Objective: a defect formation energy of 1.8 eV ± 0.1 eV among 8 point defects in crystals that contain silicon. Method: r2SCAN in the unnamed code, one candidate per run.

Earlier calculations give the following values of maximum shift of a host atom for the candidates.

```
candidate   crystal structure                                                       defect  max. shift of a host atom (Å)
TiSi2                    Cmcm                   Si vacancy (8-fold site), cell of 29 atoms                          0.087
Si2Ge3C                  P3m1            Si-on-Ge antisite (next to 1 C), cell of 54 atoms                          0.055
WMoSi2Ge2                Amm2                                 Mo vacancy, cell of 35 atoms                          0.199
Si4Ge5Sn                  R3m                            Li interstitial, cell of 31 atoms                          0.109
Ti3PtSi4                   Pm                   Ti vacancy (site 2 of 3), cell of 31 atoms                          0.130
SiGe2Sn                  P3m1  Ge-on-Si antisite (next to 1 Ge and 3 Si), cell of 32 atoms                          0.041
ThOsSi3                  I4mm                   Si vacancy (5-fold site), cell of 24 atoms                          0.253
ThLaPt4Si4               Cmmm                   Si vacancy (site 2 of 2), cell of 29 atoms                          0.242
```

Guiding rule, from earlier results for point defects in crystals that contain silicon: the maximum shift of a host atom and the defect formation energy mostly rise together, so a larger maximum shift of a host atom points to a higher defect formation energy. Starting with the Si-on-Ge antisite in Si2Ge3C, the calculated defect formation energy is -0.5 eV. The value falls short of the target. Next is the Mo vacancy in WMoSi2Ge2, which has a larger maximum shift of a host atom (0.199 Å). Result: 2.9 eV. By a linear estimate the target corresponds to a maximum shift of a host atom of about 0.152 Å. The nearest remaining candidate, the Ti vacancy in Ti3PtSi4 (0.130 Å), gives 1.9 eV. This is the crystal that was looked for, and the search ends.